# Biaxial strain in the (0001) plane as a control on the minimum direct gap of SiO2 (P3_221)

For SiO2 (P3_221), the goal is a minimum direct gap of 6.431 eV within 0.004 eV, and the biaxial strain in the (0001) plane that gives it is sought through PBE calculations in CP2K 2026.2. The available settings were limited to 0, +1, +2 and +3 %.

The search begins at 0 %, with a result of 6.473 eV. A value above the target came from the very first run, which used an extreme setting. Only the settings on the opposite side are left, and +2 % is tried next, giving 6.391 eV.

A straight line through the last two runs reaches the target at about +1.0 %. The nearest available setting is +1 %, which gives 6.431 eV. Here the target of 6.431 eV is met within the tolerance, after three runs in total.